My aim was to find a crystal among 10 crystals that contain copper with a transverse speed of sound of 2.386 km/s, allowing a deviation of 0.040 km/s. Each candidate was calculated separately with EAM in LAMMPS. Earlier calculations give the volume per atom for every candidate. I list them below.

```
candidate         volume per atom (Å³)
NiCu2Ag (P4/mmm)                  13.3
CoCu4 (I4/m)                      11.7
CoNiCu (Imm2)                     11.3
Ni3CuAg2 (P3m1)                   13.6
Cu5Ag (P4/mmm)                    13.0
CoNiCu3Pt (P3m1)                  11.9
Cu3AgPt2 (Amm2)                   13.3
CoNi2Cu (P4mm)                    11.2
Co3Cu (C2/m)                      11.3
NiCu6 (C2/m)                      11.8
```

I chose the next candidate based on earlier results for crystals that contain copper, where a larger volume per atom usually comes with a lower transverse speed of sound.

The first candidate I calculated was Co3Cu, and its transverse speed of sound came out as 2.651 km/s. Because the result was too high, I looked for a larger volume per atom and chose NiCu6 at 11.8 Å³. I got 2.451 km/s. I drew a straight line through my last two results, which reaches the target at a volume per atom of roughly 12.0 Å³. I therefore chose CoNiCu3Pt, whose volume per atom is 11.9 Å³, and got 2.112 km/s. In the end, the search gave no crystal in the range I needed. My results and the search rule placed the wanted volume per atom between 11.8 Å³ and 11.9 Å³, and none of the candidates still open to me has a value there. The nearest result I obtained belongs to NiCu6, with 2.451 km/s.